# Data for tungsten vacancies: locating a given defect formation energy

The aim is to find which of 13 tungsten vacancies has a defect formation energy of 5.987 eV, to within 0.100 eV. The defect formation energy is calculated with PBE+D3(BJ) in GPAW, one candidate at a time. The following table lists the outward shift of the neighbours of the candidates, drawn from calculations carried out earlier.

```
candidate  crystal structure                                                               defect  mean outward shift of neighbours (Å)
TaVW2Se8                Pmm2                            W vacancy (site 1 of 2), cell of 23 atoms                                 -0.03
WMoTeS3                 P3m1                                          W vacancy, cell of 23 atoms                                 -0.04
W4TeS7                  P3m1                            W vacancy (site 3 of 4), cell of 35 atoms                                  0.00
W3MoSe8                 Pmm2                            W vacancy (site 2 of 3), cell of 23 atoms                                 -0.04
W4Se3S5                   Pm                            W vacancy (site 2 of 4), cell of 23 atoms                                 -0.03
W4Se5S3                 P3m1                            W vacancy (site 2 of 4), cell of 35 atoms                                 -0.01
TaNbW2S8                Imm2                                          W vacancy, cell of 23 atoms                                  0.03
WMoTe2Se2               P3m1                                          W vacancy, cell of 23 atoms                                 -0.01
W4TeSe7                 P3m1                            W vacancy (site 2 of 4), cell of 35 atoms                                 -0.02
WMoS4                  P-6m2  W vacancy, +3% biaxial strain in the (0001) plane, cell of 23 atoms                                  0.04
NbWS4                  P-6m2                                          W vacancy, cell of 23 atoms                                  0.04
WMoP2Cl2                P3m1                                          W vacancy, cell of 23 atoms                                 -0.11
NbWSe2S2                P3m1                                          W vacancy, cell of 23 atoms                                  0.01
```

Previous work on tungsten vacancies shows that a larger outward shift of the neighbours usually goes with a higher defect formation energy. Within tungsten vacancies, this serves as a guide when choosing which candidate to calculate.

Beginning with the W vacancy in NbWSe2S2, the result is 5.241 eV. Since the result falls short of the target, the W vacancy in TaNbW2S8 is chosen next for its larger outward shift of the neighbours of 0.03 Å. Its value is 6.038 eV. The crystal sought has therefore been found, after two runs.